Problem: determine the shear strain between [110] and [001] that gives Ga2Pt (antifluorite) a Fermi velocity of 9.551 ×10⁵ m/s ± 0.008 ×10⁵ m/s. Method: PBE, as run in CP2K. Runs can be carried out at 0, +1.12, +2.25 and +3.38 %, and at no other setting.

The search starts at 0 %. The result there is 9.711 ×10⁵ m/s. An extreme setting was used first, and the value it produced is above the target. Because no setting lies further out, the search proceeds inward to +2.25 %, which gives 9.604 ×10⁵ m/s. The last two results, joined by a straight line, meet the target at about +3.4 %. At +3.38 %, the available setting closest to this, the result is 9.547 ×10⁵ m/s. The result lies within the tolerance of the target value, and the search stops after three runs.